# Search for the biaxial strain in the (0001) plane at which Zn3Hg3SeS5 (P3m1) reaches a set in-plane stress

I want to find the biaxial strain in the (0001) plane at which Zn3Hg3SeS5 (P3m1) has an in-plane stress of 0.94 GPa, within 0.20 GPa. For this, I run MACE-MPA-0+D3(BJ) calculations in MACE. The protocol allows runs at -2, -1, +1 and +2 % and at no other settings.

I start at -1 %. The result is -0.98 GPa. The last run left the value too low. Given that more stretching needs more tensile stress, the next setting should be +1 %. With it I get 0.93 GPa. That meets the target of 0.94 GPa within the tolerance, and the search ends after two runs.